I look for a minimum direct gap of 0.620 eV, within 0.100 eV, among 14 crystals that contain nitrogen. Each candidate is calculated separately with MS2 in GPAW 26.7.0. All structures had been relaxed with r2SCAN first. The table gives the known mean atomic mass of every candidate.

```
candidate	structure	mean atomic mass (u)
TiPbN2	P4/nmm	70.77
AlN	P4_2/mnm	20.49
AlGa4InN6	P3m1	42.06
RbNbN2	R-3m	51.60
Y2AlIn3N6	Amm2	52.77
ScAl2InN4	P4mm	33.72
GaN	rock salt	41.87
AlBN2	R3m	16.45
HfPbN2	P4/nmm	103.43
AlIn3N4	Cm	53.43
AlIn2BN4	Pm	40.43
SiGeN2O	P2_1	28.95
GaB2N3	P3m1	22.23
YAl5N6	P4/mmm	25.65
```

My choice follows earlier results for crystals that contain nitrogen, in which the minimum direct gap is mostly smaller where the mean atomic mass is higher.

1. Starting with RbNbN2: 1.508 eV.
2. The result is above the target, so the next pick has a higher mean atomic mass. That is TiPbN2, with 70.77 u, and it gives 0.562 eV.

This is the crystal I was looking for.